Runs with PBE in the unnamed code are used to find a crystal with a band gap of 3.2 eV, within 0.1 eV. There are 12 crystals that contain titanium to choose from, and they are calculated one at a time.

Previous calculations provide the formation energy of all candidates. The table below lists them.

| candidate | structure | formation energy (eV/atom) |
|---|---|---|
| TiTa2CrW2 | C2/m | -0.062 |
| SrTi2PbO6 | I-42m | -2.707 |
| Ti2Si3C5 | P3m1 | -0.181 |
| Ti3MoN2 | Imm2 | -1.060 |
| Ti2Co2MoSi3 | Cmcm | -0.698 |
| TiNiO3 | R-3 | -2.073 |
| TiP2O7 | P2_1 | -2.462 |
| TiZn2AuPd4 | R-3m | -0.472 |
| ZrTi2PbO6 | P4/mmm | -2.348 |
| Ti3GeO8 | P2/m | -2.658 |
| Zr3TiO8 | I-42m | -3.296 |
| TiWO4 | I-4m2 | -2.364 |

Within crystals that contain titanium, the band gap is mostly smaller where the formation energy is higher. This rule from earlier results directs the search.

TiZn2AuPd4 is calculated first. It gives 0.0 eV. The target is higher than this. A lower formation energy is needed. Zr3TiO8, with -3.296 eV/atom, yields 3.4 eV. The result is too high. So the search turns to a higher formation energy. The choice is SrTi2PbO6, at -2.707 eV/atom. Its result is 1.9 eV. The search ends without a match. The results so far place the wanted formation energy between -3.296 eV/atom and -2.707 eV/atom. None of the untried candidates has a formation energy in that range. The closest result is that of Zr3TiO8, at 3.4 eV. The search used three runs in total.